The aim is to find a crystal among 12 crystals of four elements whose minimum direct gap is 3.31 eV, accurate to 0.20 eV. Candidates are run one at a time with r2SCAN in the unnamed plane-wave code.

The table below lists the formation energy for each candidate, taken from earlier calculations.

| candidate | formation energy (eV/atom) |
|---|---|
| BeAl2SiP4 (I-42m) | -0.5711 |
| CaMgSi2O6 (C2/c) | -3.1942 |
| SrAgBiSe3 (P2_1/m) | -0.9814 |
| BaSrPb2O6 (Cmmm) | -1.8917 |
| YAlSi2O7 (C2) | -3.2981 |
| Ba3In2O5F2 (I4/mmm) | -2.7865 |
| Zn2CdWO6 (Imm2) | -1.5931 |
| Sc2AlInO6 (P-6m2) | -3.0950 |
| KLaHf2Se6 (P4/mmm) | -1.5820 |
| NaMgAlSe3 (C2/c) | -1.0724 |
| MgCdGe2P4 (I-4) | -0.2882 |
| AlGa2InAs4 (R3m) | -0.4600 |

In earlier work on crystals of four elements, the minimum direct gap has generally been smaller where the formation energy is higher, so we pick candidates with that in mind.

The first candidate is SrAgBiSe3, and its minimum direct gap comes out as 1.21 eV. Since the value is too low, a crystal with a lower formation energy comes next. That is BaSrPb2O6, at -1.8917 eV/atom, and it yields 0.41 eV. Against the rule of thumb, BaSrPb2O6 ends up further from the target. The formation energy is therefore only part of the picture, and the search continues. Since the value is too low, a crystal with a lower formation energy comes next. That is YAlSi2O7, at -3.2981 eV/atom, and it yields 5.67 eV. From a straight line through the last two results, the formation energy we want is about -2.6671 eV/atom. The nearest remaining candidate is Ba3In2O5F2 (-2.7865 eV/atom), giving 3.35 eV. That matches the target of 3.31 eV, and the search stops after four runs.